**Search among crystals that contain gallium for a target band gap**

This section records a search among 13 crystals that contain gallium for one with a band gap of 1.44 eV, within 0.09 eV. Each candidate was calculated in turn with PBE in CP2K. The following table shows, for every candidate, the mean nearest-neighbour distance known from earlier calculations.

| candidate | mean nearest-neighbour distance (Å) |
|---|---|
| AlGaIn3Sb5 (Pm) | 2.7648 |
| Ti3V3GaGe (R3) | 2.5260 |
| Sc4GaIn2N7 (Imm2) | 2.2341 |
| Ga4Sb3P (P-43m) | 2.5465 |
| Sc3GaIn2N6 (R3) | 2.0705 |
| GaInAsP (Pmm2) | 2.4939 |
| AlGa3AsP3 (Cm) | 2.4006 |
| Al2Ga2AsN3 (Cm) | 1.9950 |
| NbGaO4 (Cmmm) | 1.9990 |
| GaCuTe2 (R-3m) | 2.8363 |
| YScGaInN4 (Pmm2) | 2.2379 |
| Ga2O3 (P-3m1) | 1.9750 |
| VGaSb4O10 (Cm) | 1.9242 |

For crystals that contain gallium, earlier results indicate that a larger mean nearest-neighbour distance mostly goes with a smaller value of band gap, and I chose the candidates with this in mind. My first calculation was for Ti3V3GaGe. The result is 0.00 eV. Since the result is too low, the next candidate has a smaller mean nearest-neighbour distance. I chose NbGaO4 (1.9990 Å), which gives 1.49 eV. I therefore take this crystal as the answer to the search, after two runs in total.